At what biaxial strain in the (001) plane does the minimum direct gap of PbTiO3 (P4mm) reach 3.26 eV, to within 0.05 eV? We answer this with calculations using r2SCAN in VASP 6.6.1. Runs are available at -2, -1, 0, +1 and +2 % only, so the answer must be sought among these settings.

The opening run is made at +1 %, and it returns 2.54 eV. Since the result is too low and its trend is not yet known, a second calculation is carried out at +2 %, giving 2.33 eV. A straight line through the last two runs reaches the target at about -2.4 %. The nearest available setting is -2 %, which gives 3.29 eV. That result is close enough to the target of 3.26 eV, and the search ends after three runs.